# Going through crystals that contain indium to match a Young's modulus

Which of 10 crystals that contain indium has a Young's modulus of 88 GPa, within 6 GPa? To find out, we run r2SCAN calculations in VASP 6.6.1, one candidate per run.

So we start from what earlier calculations give for the mean nearest-neighbour distance of each candidate:

```
candidate  structure  mean nearest-neighbour distance (Å)
InAlN2          P3m1                                1.951
AlIn2Bi3        P3m1                                2.837
AlIn3O4         Amm2                                2.010
YGa2InN4        P2/m                                2.173
GaIn2N3         P3m1                                2.050
GaInAs2          R3m                                2.503
YIn3N4         Pm-3m                                2.366
Ga4InAs5         I-4                                2.472
Y2AlInN4       P-4m2                                2.122
InAgSe2        I-42d                                2.621
```

We can lean on earlier results here. For crystals that contain indium, a larger mean nearest-neighbour distance mostly comes with a lower Young's modulus.

1. First up is Ga4InAs5, at 107 GPa.
2. The result exceeds the target, and the search turns to a larger mean nearest-neighbour distance. The choice is GaInAs2, at 2.503 Å, which yields 89 GPa.

So the search ends at GaInAs2, with 89 GPa, after two runs.